The question is at what share of Pb replaced by Cd the lattice parameter a of PbSe (rock salt) reaches 5.99 Å, to within 0.02 Å. It is answered by calculations with HSEsol in the unnamed plane-wave code. Runs can only be done at 0, 25, 50, 75 and 100 %. Nothing in between is available.

We begin at 50 %, which gives 5.87 Å.

As the value is too low and a single run gives no direction, the next run is at 75 %. It comes out at 5.74 Å.

The last two runs, joined by a straight line, point to roughly 27 %. Running at 25 %, the nearest available, gives 5.99 Å.

That is within the tolerance of the target, so the search stops here after three runs.